Matching a required effective hole mass within a set of crystals that contain tantalum

Let us find, among 12 crystals that contain tantalum, one whose effective hole mass is 2.1 mₑ within 0.1 mₑ. We calculate the candidates one by one with r2SCAN in GPAW. For each candidate, the band gap is known from earlier calculations and is shown in the table.

```
candidate    structure  band gap (eV)
LuTaO4           P-4m2          2.541
TaSn2BiO6        Fm-3m          0.463
TaCu3Se4         P-43m          1.777
Na2TaNbS6           R3          1.212
Ta2MoO8           Cmm2          1.553
TaCu3S4          P-43m          2.088
La3Y3Ta2O14         C2          4.116
ScTaPb2O6        Fm-3m          3.038
YTaO4             Cmmm          3.222
TaNbAl2O8           Cm          4.127
TaCu3Se4         I-42m          0.552
Ta2Pb3O8            C2          3.450
```

For crystals that contain tantalum, earlier results show the band gap and the effective hole mass mostly rising together, so a larger band gap suggests a larger effective hole mass. That guides our choice.

1. Starting with ScTaPb2O6, we get 0.5 mₑ.
2. Since the result is too low, La3Y3Ta2O14 comes next. Its band gap of 4.116 eV is larger. The calculation gives 2.1 mₑ.

This crystal fits the target, and the search is done.